Tuning the density of Nb3AsP2 (Cm) by biaxial strain in the (001) plane

Problem: for Nb3AsP2 (Cm), which biaxial strain in the (001) plane brings the density to 6.921 g/cm³ within 0.020 g/cm³? Each trial is a PBEsol calculation in VASP. Only the settings 0, +1.5, +3 and +4.5 % can be used for runs.

A first run at 0 % yields 7.160 g/cm³. So far the result is too high, and stretching a crystal usually lowers its density. This points to +3 %, which gives 6.915 g/cm³. Close enough to 6.921 g/cm³, within the tolerance. Done. To hit 6.921 g/cm³ exactly, interpolation between the runs suggests about +2.93 %.